Which strain along [0001] under uniaxial stress gives BeO (wurtzite) a minimum direct gap of 7.54 eV, within 0.02 eV, is determined here by calculations with PBE in Quantum ESPRESSO 7.5. Prior to the calculations, PBEsol was used to relax the crystal structures. Runs could be performed at -3, -1.5, 0, +1.5 and +3 % and at no other settings.

At +3 %, the first run yields 7.35 eV. With the first run placed at the extreme end of the range and its result too low, the search could only move in one direction. 0 % was therefore tried next, giving 7.67 eV.

By a linear estimate from the last two runs, the target lies at about +1.2 %. At +1.5 %, the nearest setting available, the value is 7.54 eV. Since this is within the tolerance of the target value, the search was complete after three runs.